From 9 crystals that contain hydrogen, a crystal is to be identified whose elastic constant C11 is 118.02 GPa, within 4.00 GPa. The elastic constant C11 is obtained one candidate at a time from PET-MAD-S 1.6 calculations in UPET.

For each candidate, the volume per atom has already been calculated. The values are as follows.

```
candidate  structure  volume per atom (Å³)
Li4PH         I4_1/a                14.607
Cs2RbBiH6      Fm-3m                23.177
Ag4AsH          R-3m                15.882
LuH2        fluorite                10.284
CaH2        fluorite                13.014
CaMgHN         I-4m2                13.245
Cs2HF           R-3m                29.276
Cs2LiGaH6      P-3m1                16.299
AgHF2           R-3m                13.846
```

Among crystals that contain hydrogen, the elastic constant C11 has in earlier results mostly fallen as the volume per atom rises, and the search is guided accordingly.

Starting with CaMgHN, the calculated elastic constant C11 is 146.44 GPa. To lower the result, the search moves to a larger volume per atom: Cs2LiGaH6, with 16.299 Å³, gives 34.59 GPa. The last two results, joined by a straight line, point to a volume per atom of about 14.021 Å³. The nearest candidate left is AgHF2 (13.846 Å³), which gives 47.18 GPa. The search therefore ends without a match. On the evidence of the results so far and the rule that guided the search, the wanted crystal should have a volume per atom between 13.245 Å³ and 13.846 Å³, yet none of the untried candidates falls within that interval. The closest value obtained was that of CaMgHN, at 146.44 GPa.